Which biaxial strain in the (0001) plane gives GaInSeS (R3m) a strain normal to the plane of 0.5 %, within 0.1 %? Calculations with PBE+D3(BJ) in VASP settle this. We pick the answer from -1.6, -0.8, +0.8 and +1.6 %, because those are the only settings we can run.

The first run, at -1.6 %, gives 1.0 %. With the value too high, we turn to +0.8 %, because a crystal that is stretched in a plane usually gets thinner across it. This run gives -0.5 %.

A straight line through the last two runs reaches the target at about -0.80 %. The nearest available setting is -0.8 %, which gives 0.5 %. That is close enough to the target of 0.5 %, and the search ends.

All runs from this page appear in the following table in the order in which they were made.

```
strain (%)  normal strain (%)
-1.6                      1.0
0.8                      -0.5
-0.8                      0.5
```